Among 11 crystals of space group P3m1, we want the one whose mean nearest-neighbour distance lies within 0.040 Å of 3.020 Å. We calculate the mean nearest-neighbour distance for one candidate at a time with rVV10, using VASP 6.6.1. The mean atomic mass is already known for every candidate and is listed below.

| candidate | mean atomic mass (u) |
|---|---|
| Ge3I5Br | 103.59 |
| HfSi3Ge2C2 | 54.00 |
| Cd2FeBr5Cl | 79.52 |
| ZrSeS | 67.42 |
| VWTe2S2 | 92.35 |
| HfSeS | 96.51 |
| TiSeS | 52.97 |
| Mo2SeS3 | 61.18 |
| Bi2TeSe | 156.13 |
| AlBTeC | 44.35 |
| AlBP2 | 24.93 |

Earlier results for crystals of space group P3m1 show that those with a higher mean atomic mass mostly have a larger mean nearest-neighbour distance. We use this to guide the choice of the next candidate.

The first candidate is Cd2FeBr5Cl, and its mean nearest-neighbour distance comes out at 2.743 Å.

Too low. We move to a crystal with a higher mean atomic mass, namely Ge3I5Br (103.59 u), which gives 3.019 Å.

This crystal meets the target of 3.020 Å within the tolerance, so it is the one we were looking for, found after two runs.